Which of 17 crystals that contain scandium has a maximum zone-centre phonon frequency without LO shift of 431.84 cm⁻¹, within 20.00 cm⁻¹? The maximum zone-centre phonon frequency without LO shift is calculated with PBE in VASP, one candidate at a time.

Each candidate's mean nearest-neighbour distance is known from earlier calculations and appears in the following table.

```
candidate   structure  mean nearest-neighbour distance (Å)
ScTaN2F2        P-4m2                                 2.03
ScAl2InN4         I-4                                 1.97
ScRu        CsCl type                                 2.78
ScF3            Fm-3m                                 2.32
ScIn3      Cu3Au type                                 3.21
ScF3        ReO3 type                                 2.03
Sc2InN3          Immm                                 2.25
ScCuSeO          Pmm2                                 2.15
ScInAsN          P3m1                                 2.31
ScAlGaN3         Imm2                                 2.09
ScAlCu2O4        C2/m                                 1.90
LuSc2N3          Immm                                 2.27
ScTiTaO6       P4_2nm                                 1.99
YScAlN3          I4mm                                 2.07
ScAl2N3        Cmc2_1                                 1.94
Sc2Ti2O7        Fd-3m                                 2.00
ScGaCu2O4       P-3m1                                 1.91
```

Earlier results for crystals that contain scandium show that those with a larger mean nearest-neighbour distance mostly have a lower maximum zone-centre phonon frequency without LO shift, and this guides the choice.

First up is ScAlGaN3, with a result of 616.58 cm⁻¹.

Since the value is too high, ScF3 (Fm-3m) follows, with its larger mean nearest-neighbour distance of 2.32 Å. The result is 426.68 cm⁻¹.

It is therefore the crystal that was sought, and no further candidates need checking.